Screening crystals that contain lead for maximum zone-centre phonon frequency without LO shift

Calculations with SevenNet-l3i5 in SevenNet 0.13.0, done one candidate at a time, are used to find which of 9 crystals that contain lead has a maximum zone-centre phonon frequency without LO shift of 606.27 cm⁻¹ within 20.00 cm⁻¹.

The table lists the mean nearest-neighbour distance for each candidate, known from earlier calculations.

| candidate | structure | mean nearest-neighbour distance (Å) |
|---|---|---|
| ZrHfPb2O6 | Pmm2 | 2.15 |
| SnPbBi2O6 | Pmm2 | 2.16 |
| Th3Pb2 | P4/mbm | 3.27 |
| LaAuPb | P6_3mc | 3.01 |
| TiPbSeO2 | P4mm | 2.18 |
| Zr2Pb2Se5S | Amm2 | 2.68 |
| Si3Pb3N8 | R3 | 1.85 |
| ZnHgPb6Te8 | P2/m | 3.00 |
| PbClF | P4/nmm | 2.75 |

Within crystals that contain lead, earlier results link a larger mean nearest-neighbour distance to a lower maximum zone-centre phonon frequency without LO shift in most cases, which guides the choice of candidates. Starting with Si3Pb3N8 gives 883.17 cm⁻¹. With the result too high, TiPbSeO2 is chosen for its larger mean nearest-neighbour distance of 2.18 Å. It returns 419.33 cm⁻¹. A straight line through the last two results puts the target at a mean nearest-neighbour distance of about 2.05 Å. Of the remaining candidates, ZrHfPb2O6 comes nearest (2.15 Å) and gives 690.00 cm⁻¹. Since the result exceeds the target, SnPbBi2O6 follows, its mean nearest-neighbour distance being larger at 2.16 Å. The result is 594.34 cm⁻¹. This crystal matches the target of 606.27 cm⁻¹ and is the one that was looked for. The search ends after four runs.